The task: find the biaxial strain in the (0001) plane at which MgO (R-3m) has a density of 3.51 g/cm³, give or take 0.01 g/cm³. Each trial is a PET-MAD-S 1.6 calculation run in UPET 0.3.1. For this exercise, a calculation can be done at 0, +0.5, +1 and +1.5 %, but not in between or beyond these values.

As a starting point we take +0.5 %, which gives 3.54 g/cm³.

The current value is too high, and stretching a crystal usually lowers its density. Both together point to +1 % as the next setting. Running it gives 3.51 g/cm³. We are within the tolerance now, and the search stops.